**Effective hole mass of crystals that contain magnesium: search for a set value**

Task: among 10 crystals that contain magnesium, find one with an effective hole mass of 0.71 mₑ (tolerance 0.03 mₑ). Method: PW91, in GPAW 26.7.0, one candidate per run. Before these calculations, the structures had been relaxed with PBEsol.

The table lists the band gap of each candidate as obtained in earlier calculations.

| candidate | band gap (eV) |
|---|---|
| MgZrAl2O6 (Imm2) | 3.62 |
| Mg3PbTe2Se2 (Cm) | 1.67 |
| MgGeO2 (P2_1/m) | 2.18 |
| NaMgHCl2 (P2/m) | 4.26 |
| NaMgHBr2 (P2/m) | 3.71 |
| MgZnSe2 (P3m1) | 1.65 |
| Mg3Ti2O7 (Cmc2_1) | 2.95 |
| Mg4TeSeS2 (Pm) | 1.70 |
| NaMgHI2 (P2/m) | 2.37 |
| MgSn3O4 (Pm) | 0.96 |

Earlier results for crystals that contain magnesium show that those with a larger band gap mostly have a larger effective hole mass. This guides the choice among the candidates.

1. For NaMgHBr2, the first candidate, the effective hole mass is 1.22 mₑ.
2. The result exceeds the target. Next: NaMgHI2, whose band gap is smaller (2.37 eV). Result: 0.73 mₑ.

This meets the target of 0.71 mₑ, so the search ends with this crystal.